We looked for the share of Sn replaced by Ge that brings the volume per atom of LiSnNO (Pca2_1) to 12.016 Å³ (tolerance 0.100 Å³), calculating with PBEsol in VASP. We can carry out calculations at 0, 25, 50, 75 and 100 %, and at no other settings.

At 75 % the result is 11.419 Å³. Too low, but a single run gives no direction, so we added a run at 25 %. It gives 12.439 Å³.

Drawing a straight line through the last two results suggests about 46 %. The nearest setting we can use is 50 %, giving 11.969 Å³. That falls within the tolerance, which ends the search after three runs.